Calculations at the HSE06@PBE level in GPAW are used here to find at which biaxial strain in the (0001) plane the minimum direct gap of BN (P6_3/mmc) equals 5.12 eV, within 0.01 eV. Relaxation of the structures had been done with rev-vdW-DF2 before this step. The available settings are -3, -2, -1 and 0 %, and runs at settings in between are not possible.

The first run, at -1 %, gives 4.94 eV.

Since the value is too low and a single run gives no direction, 0 % is tried next, with a result of 4.87 eV.

A straight line through the last two runs reaches the target at about -3.6 %. The nearest available setting is -3 %, which gives 5.12 eV.

The search is complete after three runs, since the value meets the tolerance.